Pressure required for a given band gap of WS2 (R3m)

The aim is to find the pressure at which WS2 (R3m) has a band gap of 0.881 eV, within 0.008 eV. The band gap is calculated with PBE in Elk. All calculations start from structures relaxed earlier with PBE+D3(BJ). For this search, runs are limited to 0, 0.5, 1 and 1.5 GPa.

Run 1 is made at 0 GPa. Result: 0.895 eV.

The first run used the outermost setting and gave a value that is too high. Only settings on one side remain, so the next run uses 0.5 GPa. It gives 0.856 eV. The search stops here without success. 0.881 eV falls between the results for 0 GPa and 0.5 GPa, which are adjacent settings, and neither comes within the tolerance. The nearest value, 0.895 eV, belongs to 0 GPa. Interpolating linearly gives about 0.18 GPa for the target.